Which of 11 crystals that contain sulfur has a Young's modulus of 89.0 GPa, within 2.0 GPa? The Young's modulus is calculated with PBEsol in VASP 6.6.1 for one candidate at a time. The formation energy of each candidate is known from earlier calculations and is listed below.

| candidate | formation energy (eV/atom) |
|---|---|
| MgZn2Cd3S6 (P3m1) | -0.790 |
| AlCuS2 (Pmn2_1) | -0.748 |
| MgZnS2 (P3m1) | -1.097 |
| MgSO4 (Cmcm) | -2.080 |
| CsBiS2 (R-3m) | -0.808 |
| ZnCd2Te2S (I-4m2) | -0.442 |
| Cd6SeS5 (P-3m1) | -0.521 |
| Mg3PbS4 (Pm-3m) | -1.107 |
| Zn2HgS3 (R3m) | -0.566 |
| Sr2PtSO6 (C2/m) | -1.771 |
| In2SeS (Pmn2_1) | -0.496 |

Since earlier results for crystals that contain sulfur show a higher formation energy mostly going with a lower Young's modulus, the candidates are chosen accordingly. First comes ZnCd2Te2S, with a Young's modulus of 48.0 GPa. The value falls short, so the choice falls on a lower formation energy: MgZnS2 (-1.097 eV/atom) yields 62.5 GPa. Too low a result calls for a lower formation energy, and Sr2PtSO6, with -1.771 eV/atom, gives 89.4 GPa. The crystal thus meets the target within the tolerance, and the search ended.